We sought to identify which of 11 crystals that contain hydrogen has an electronic permittivity of 3.48, to within 0.10, by calculating the electronic permittivity of one candidate at a time with r2SCAN+D3(BJ)-ATM in the unnamed plane-wave code. For reference, the previously calculated band gap of each candidate is given in the table.

```
candidate          band gap (eV)
NaLiH2 (P4/mmm)              4.3
LiH (rock salt)              3.6
CdH2O2 (P-3m1)               2.3
KLaZnH6 (P3m1)               1.9
Ca2PH3O6 (P-62m)             2.0
Ca2AsH3O6 (P-62m)            1.6
Li4AsH (I4_1/a)              1.3
NaH (rock salt)              4.4
NaLi3H4 (Pm-3m)              4.1
Na3LiH4 (Pm-3m)              4.1
Ca2H3NO6 (P-62m)             3.4
```

In previous work on crystals that contain hydrogen, crystals with a larger band gap were found for the most part to have a lower electronic permittivity. This observation informed the order in which candidates were examined.

We began with KLaZnH6, for which the electronic permittivity was calculated to be 5.95. To lower the value, a candidate with a larger band gap was selected. NaH, with 4.4 eV, gave 2.89. To raise the value, a candidate with a smaller band gap was selected. LiH, with 3.6 eV, gave 3.94. Since the value was too high, NaLi3H4 was calculated next, its band gap of 4.1 eV being larger. The result was 3.47. As the value lies within the tolerance, this is the crystal sought, found after four runs.